## Target elastic constant C12 among crystals of space group P4mm that contain ruthenium

The aim is to find, among 8 crystals of space group P4mm that contain ruthenium, a crystal whose elastic constant C12 is 139 GPa within 3 GPa. Each candidate is calculated in turn with PET-OMAD-S in UPET 0.3.1. Previous calculations give the mean nearest-neighbour distance of all candidates. They are shown in the following table.

```
candidate     mean nearest-neighbour distance (Å)
AlAg2Ru2As                                   2.49
Ti2CuRu                                      2.56
Ta2CuRu                                      2.63
Al3CoNiRu                                    2.49
TiCuRuW                                      2.58
Al7Cu3Ir2Ru2                                 2.55
Al3NiIrRu                                    2.53
CuRuMo2                                      2.61
```

The choice of candidates is guided by earlier results for crystals of space group P4mm that contain ruthenium. In these, the elastic constant C12 is mostly higher when the mean nearest-neighbour distance is larger.

The first calculation, for AlAg2Ru2As, gives 59 GPa. This result is too low, so the next candidate should have a larger mean nearest-neighbour distance. It is Ti2CuRu, with a mean nearest-neighbour distance of 2.56 Å, and gives 128 GPa. A linear estimate from the last two results places the target near a mean nearest-neighbour distance of 2.57 Å. The closest remaining candidate is TiCuRuW, at 2.58 Å, which gives 215 GPa. By the search rule and the results so far, the wanted crystal should have a mean nearest-neighbour distance from 2.56 Å to 2.58 Å. Among the untried candidates, none has a mean nearest-neighbour distance in this range. The search therefore ends here. The closest result is 128 GPa, obtained for Ti2CuRu.